We search 13 crystals that contain tantalum for an effective electron mass of 1.854 mₑ, within 0.050 mₑ, and calculate the effective electron mass for one candidate at a time with vdW-DF-C09 in SIESTA. The crystal structures come from an earlier relaxation with PBEsol.

The following table shows the band gap of the candidates, which earlier calculations provide.

```
candidate,band gap (eV)
CsNaTa2O6 (Amm2),2.193
Ta2Zn3CdN6 (C2),1.478
YTaGe2O6 (Fm-3m),1.258
Ta2ZnCd3N6 (C2/m),0.942
YTaGe2O8 (I-4),3.327
TaNbSb2O10 (Pm),0.617
TaZnCdN3 (C2/m),1.147
LuTaGe2O6 (Fm-3m),1.147
LuTa4AgO12 (P-1),2.355
YTaSiGeO8 (I-4),3.398
Ba2TaAlO6 (P4/mmm),0.784
Li4TaAlO6 (Amm2),3.107
TaAlGe2O6 (Fm-3m),1.972
```

The choice follows a trend from earlier results. In crystals that contain tantalum, the effective electron mass is mostly larger when the band gap is larger.

Our first calculation treats TaAlGe2O6 and gives an effective electron mass of 0.272 mₑ.

This is below the target, so we pick a crystal with a larger band gap next: YTaSiGeO8, with a band gap of 3.398 eV. It gives 1.853 mₑ.

That is close enough to 1.854 mₑ, and the search ends with this crystal.